Target: a minimum direct gap of 1.671 eV, with a tolerance of 0.090 eV. Candidates: 12 films that contain aluminium. Each is calculated in turn with PBE in the unnamed plane-wave code.

The candidates and their mean nearest-neighbour distance, as found in earlier calculations, are these:

| candidate | crystal structure | film | mean nearest-neighbour distance (Å) |
|---|---|---|---|
| AlGa4P5(100) | Imm2 | 3.9 Å | 2.303 |
| AlIn4Sb3As2(11-20) | R3m | 6.8 Å | 2.698 |
| Al2Ga2AsN3(010) | Cm | 8.4 Å | 1.957 |
| AlAs(10-10) | wurtzite | 10.4 Å | 2.440 |
| AlB2P3(110) | Cmc2_1 | 10.3 Å | 2.019 |
| ScAlMgO4(11-20) | R3m | 6.5 Å | 1.898 |
| Al2Ga2AsP3(010) | Cm | 5.9 Å | 2.374 |
| Al2GaIn2P5(11-20) | R3m | 6.0 Å | 2.396 |
| AlN(11-20) | wurtzite | 6.3 Å | 1.829 |
| AlGaIn2P4(11-20) | P3m1 | 4.0 Å | 2.387 |
| Al4Ga6Bi5Sb5(11-20) | – | 9 Å, Bi at the surface | 2.696 |
| Al3In2Sb5(11-20) | R3m | 9.0 Å | 2.719 |

The choice is guided by earlier results for films that contain aluminium, where a larger mean nearest-neighbour distance mostly went along with a smaller minimum direct gap.

The calculation for AlN(11-20), our first candidate, gives a minimum direct gap of 2.763 eV. The value is above the target. A larger mean nearest-neighbour distance is therefore sought, and AlGa4P5(100) (2.303 Å) is calculated next, giving 2.012 eV. Drawing a straight line through the two latest results gives a mean nearest-neighbour distance of about 2.518 Å. We take AlAs(10-10), at 2.440 Å the closest of those left, and get 1.674 eV. That matches the target within the tolerance. This crystal is the one we were looking for.